For HfSe2 (Pca2_1), the share of Hf replaced by Ti giving a formation energy of −1.18 eV/atom, with a tolerance of 0.01 eV/atom, was searched for. The calculations were carried out at the PBEsol level using VASP. Calculations can be performed only at the following settings: 0, 25, 50, 75 and 100 %.

At 50 %, a value of −1.06 eV/atom was obtained in the first run. The first value lies above the target. To establish which way to proceed, a second run was carried out at 25 %. The result was −1.12 eV/atom. The last two results, joined by a straight line, place the target at about 0 %. At 0 %, the nearest setting available, −1.18 eV/atom was obtained. The value of −1.18 eV/atom at 0 % satisfies the target. The search was ended after three runs.

The runs are summarized below in chronological order.

| share replaced (%) | formation energy (eV/atom) |
|---|---|
| 50 | −1.06 |
| 25 | −1.12 |
| 0 | −1.18 |